I am searching for the biaxial strain in the (001) plane that brings the mean nearest-neighbour distance of Si3N4 (I-43d) to 1.7544 Å, within 0.0007 Å. Each run is a PET-OMat-S+D3(BJ) calculation in UPET. For this, I am restricted to runs at 0, +1, +2 and +3 %.

At 0 % the result is 1.7450 Å.

So far the result is too low. I know that stretching a crystal usually moves its atoms apart, so the next setting to try was +2 %. It gave 1.7543 Å.

That matches 1.7544 Å within tolerance. Done.